**Ni2Pd3PtSi3 (Amm2): the share of Pd replaced by Ru that gives a chosen formation energy**

For Ni2Pd3PtSi3 (Amm2), the share of Pd replaced by Ru is sought at which the formation energy equals −0.54 eV/atom to within 0.01 eV/atom. The runs use PBEsol in Quantum ESPRESSO. Calculations can be done at 0, 33.3, 66.7 and 100 % and at no other setting.

A first calculation at 33.3 % yields −0.64 eV/atom. Too low as it stands, the result leaves the direction open, so a second run is made at 66.7 %, giving −0.58 eV/atom. A straight line through the two latest results crosses the target near 89 %. The closest available setting is 100 %, and it yields −0.54 eV/atom. The result lies close enough to −0.54 eV/atom, so the search stops after three runs.